The question was which of 11 crystals of space group P3m1 that contain tin would reach a bulk modulus of 41.53 GPa, to within 4.00 GPa. To answer it, the bulk modulus was calculated for one candidate after another with MACE-MPA-0, using MACE. For each candidate, the mean nearest-neighbour distance was known from earlier calculations. The values were as follows.

| candidate | mean nearest-neighbour distance (Å) |
|---|---|
| Ta4SnPbC4 | 2.17 |
| V4GeSnC4 | 2.02 |
| Si12SnC3 | 2.12 |
| Ge2Sn | 2.56 |
| SiSn3Pb2 | 2.75 |
| Co3Ni4Sn4 | 2.51 |
| Si4GeSn | 2.43 |
| V3Ge2Sn2C3 | 2.08 |
| Ge5Sn7 | 2.66 |
| V2GeSnC2 | 2.05 |
| Si7GeSnC7 | 1.95 |

For crystals of space group P3m1 that contain tin, earlier results had shown that a larger mean nearest-neighbour distance mostly went with a lower bulk modulus. The next candidate was chosen with this in mind. The first calculation was for Si7GeSnC7, and the result was 160.50 GPa. This was too high, so a crystal with a larger mean nearest-neighbour distance was chosen next: SiSn3Pb2, whose mean nearest-neighbour distance was 2.75 Å. It gave 36.06 GPa. The last two results, joined by a straight line, pointed to a mean nearest-neighbour distance of about 2.71 Å. The next candidate was therefore Ge5Sn7, with 2.66 Å, and it gave 44.31 GPa. This matched the target of 41.53 GPa, and the search was stopped.